Find the thickness of a film with (11-20) faces for which the surface energy of Al2SbP (P3m1) equals 0.530 J/m², within 0.002 J/m². The calculations use PBEsol and run in PySCF. Calculations are available only at 6.1, 8.2, 10.2 and 12.3 Å.

The first run is at 8.2 Å. It gives 0.534 J/m².

We are too high, but one run cannot show the way. The next run is at 10.2 Å. It gives 0.530 J/m². This value is close enough to the target of 0.530 J/m². The search stops here.